This entry searches for the biaxial strain in the (001) plane at which the density of Ti2SiGe (C2/m) is 5.28 g/cm³, allowing 0.01 g/cm³. PET-MAD-S 1.6 calculations in UPET supply the values. The setup allows runs at -1.2, 0, +1.2 and +2.4 %, with no settings in between or beyond these.

Starting at 0 %, the calculation gives 5.36 g/cm³. The value so far is too high. Since stretching a crystal usually lowers its density, the next run moves to +2.4 %, which gives 5.22 g/cm³. A linear estimate from the last two points puts the target near +1.4 %. I run at +1.2 %, the closest setting, and get 5.28 g/cm³. This lies within the tolerance of the target, so the search ends here.